### Screening crystals of two elements for a target minimum direct gap

This search aims to find which of 15 crystals of two elements reaches a minimum direct gap of 5.52 eV, to within 0.30 eV. The calculations use QSGW in VASP 6.6.1, one crystal after another. These calculations started from structures already relaxed with r2SCAN. For every candidate, the mean atomic mass is known in advance and given in the following table.

| candidate | structure | mean atomic mass (u) |
|---|---|---|
| InP | zinc blende | 73 |
| ZnO2 | Pa-3 | 32 |
| MgF2 | rutile | 21 |
| SiC | P6_3mc | 20 |
| MgO | rock salt | 20 |
| SnO2 | rutile | 50 |
| MgTe | NiAs type | 76 |
| BP | R-3m | 21 |
| CdS | zinc blende | 72 |
| SrO | rock salt | 52 |
| InP | P4_2/mnm | 73 |
| SiS2 | I-42d | 31 |
| MgTe | wurtzite | 76 |
| SrO | P6_3/mmc | 52 |
| SiGe | P6_3mc | 50 |

In earlier calculations on crystals of two elements, a higher mean atomic mass has mostly been accompanied by a smaller minimum direct gap, which gives the search a sensible direction.

First in line is CdS, with a calculated minimum direct gap of 2.64 eV.

Being too low, the result points towards a lower mean atomic mass, so SrO (P6_3/mmc) is tried next. Its mean atomic mass is 52 u, and it yields 5.62 eV.

That is within the tolerance, so this crystal is the one the search was looking for, found after two runs.